Calculations with r2SCAN+D4, run in the unnamed code, can tell us at which biaxial strain in the (001) plane the volume per atom of LaHg (CsCl type) comes to 29.358 Å³, within a tolerance of 0.030 Å³. Only the following settings can be computed: -1.5, 0, +1.5 and +3 %.

A first calculation at -1.5 % yields 29.101 Å³. The value so far is too low. Since stretching a crystal usually gives it more volume, the next setting to try is +1.5 %, on the side this points to. It gives 29.555 Å³. A straight line through the last two runs reaches the target at about +0.2 %. The nearest available setting is 0 %, which gives 29.350 Å³. The search ends at 0 %, where the result of 29.350 Å³ meets the target, after three runs.